Here there are 10 crystals of space group R-3m that contain selenium, and the goal is the one whose density comes to 4.8 g/cm³, within 0.1 g/cm³. Each candidate is calculated separately with MACE-MPA-0+D3(BJ), using MACE 0.3.16.

We already know the mean atomic mass of all the candidates:

```
candidate   mean atomic mass (u)
InSe                        96.9
Ca2TeSe                     71.7
Bi2Se3                     131.0
Sc2Se3                      65.4
Bi3SbSe6                   122.3
La2Se3                     102.9
MgAl2Se2S2                  42.9
Sr2TeSe                     95.5
Sb2TeSe2                   105.8
Sb2Se3                      96.1
```

We lean on earlier results for crystals of space group R-3m that contain selenium here, which show that those with a higher mean atomic mass mostly also have a higher density. Our first pick is La2Se3. It comes out at 5.3 g/cm³. We're above the target, so we pick Sr2TeSe, whose mean atomic mass of 95.5 u is lower. That gives 4.8 g/cm³. This is the one we wanted, and the search ends after two runs.